**A search over biaxial strain in the (0001) plane for a chosen strain normal to the plane of CoCu (P3m1)**

Calculations with PBE in GPAW 26.7.0 were used to determine at which biaxial strain in the (0001) plane the strain normal to the plane of CoCu (P3m1) came to -0.34 %, within 0.06 %. Runs could be performed only at -1, -0.5, +0.5 and +1 %.

The first value obtained, at -1 %, was 0.60 %. Because a crystal that is stretched in a plane usually gets thinner across it, and the value obtained so far was too high, the appropriate next setting was -0.5 %. It gave 0.30 %. A linear estimate from the last two runs put the target at about +0.57 %, so the next run was made at the nearest available setting, +0.5 %. It gave -0.30 %. Since this fell within the tolerance, the search stopped after three runs.